Locating a crystal with a given effective hole mass among crystals that contain silicon

Using VASP 6.6.1 with PBEsol, we calculate the effective hole mass of 12 crystals that contain silicon, one at a time, looking for a value of 1.392 mₑ within 0.070 mₑ.

The following table gives the band gap for each candidate, as found in earlier calculations.

```
candidate,band gap (eV)
Cu4SiCS6 (C2),0.71
HgSiH2O4 (Pmc2_1),0.82
Zr5SiN8 (F-43m),0.63
TaAlSi2O8 (I-4m2),3.85
SiSn3O8 (C2/m),1.27
Si3GeO8 (R-3),2.87
CaMgSi2P4 (I-4),1.00
Si22GeSn (P1),0.37
Hf2SiGe3N8 (R-3m),2.12
Hf2SiGeO8 (Pmmm),1.63
ZrSi2GeO8 (Pm),1.53
SiGe2PbO8 (P3m1),1.24
```

Among crystals that contain silicon, a larger band gap has mostly gone with a larger effective hole mass in earlier results. This helps us decide which candidate to try.

For Hf2SiGeO8, the first candidate, the calculated effective hole mass is 2.259 mₑ. Too high. A smaller band gap should help, so Cu4SiCS6 is next, with a band gap of 0.71 eV. It gives 0.608 mₑ. The last two results, joined by a straight line, point to a band gap near 1.15 eV. We therefore try SiGe2PbO8 (1.24 eV), the nearest remaining candidate, and obtain 3.295 mₑ. A linear estimate from the last two results suggests a band gap of about 0.86 eV. Among those left, HgSiH2O4 is nearest, with 0.82 eV. Its result is 1.431 mₑ. That matches the target of 1.392 mₑ within the tolerance, and the search is complete after four runs.